We look for the thickness of a film with (110) faces that brings the work function of LiMgSn (half-Heusler) to 3.732 eV within 0.050 eV, using LDA in SIESTA. Before these calculations, PBEsol relaxes the crystal structures. Runs are possible at 4.5, 6.7, 9 and 11.2 Å, and at no other setting.

We begin with 11.2 Å. The result is 4.046 eV.
The run at the extreme setting returns a value above the target. This leaves settings on one side only, and the next candidate there is 6.7 Å. It yields 3.252 eV.
The runs at 6.7 Å and 11.2 Å bracket the target. We try 9 Å in between and obtain 3.718 eV.
We accept this result, since it falls within the tolerance around the target 3.732 eV. The search ends after three runs.